Locating a required effective electron mass among crystals that contain gallium

This experiment searches 13 crystals that contain gallium for an effective electron mass of 0.07 mₑ, with a tolerance of 0.01 mₑ. The effective electron mass of each candidate is obtained separately with PBE in VASP. Structural relaxation preceded these calculations and was done with PBEsol. Earlier calculations give the following values of minimum direct gap for the candidates.

| candidate | structure | minimum direct gap (eV) |
|---|---|---|
| ScGaO3 | R32 | 4.0 |
| Sc3AlGaN5 | Cm | 1.4 |
| ScGa2InO6 | R3 | 3.0 |
| GaBP2 | R3m | 1.2 |
| GaAlN2 | R3m | 2.7 |
| ScGaInN3 | Cm | 1.4 |
| Sc2GaInO6 | P-6m2 | 2.7 |
| AlGaCdS4 | I-4 | 2.5 |
| ScGaN2 | P3m1 | 2.5 |
| ScAl2Ga3N6 | P31m | 2.8 |
| GaInN2 | Cm | 0.5 |
| GaIn2BN4 | Pm | 0.8 |
| Y3ScGa4In4N12 | P3m1 | 1.4 |

Within crystals that contain gallium, the minimum direct gap and the effective electron mass have so far tended to rise together, those with a larger minimum direct gap mostly having a larger effective electron mass. This informs the selection.

1. AlGaCdS4 is calculated first, giving an effective electron mass of 0.24 mₑ.
2. Since the value lies above the target, GaIn2BN4 is chosen for its smaller minimum direct gap of 0.8 eV. Its result is 0.15 mₑ.
3. Above target. Next: GaInN2, smaller minimum direct gap (0.5 eV). Result: 0.07 mₑ.

This crystal meets the target of 0.07 mₑ, which concludes the search after three runs.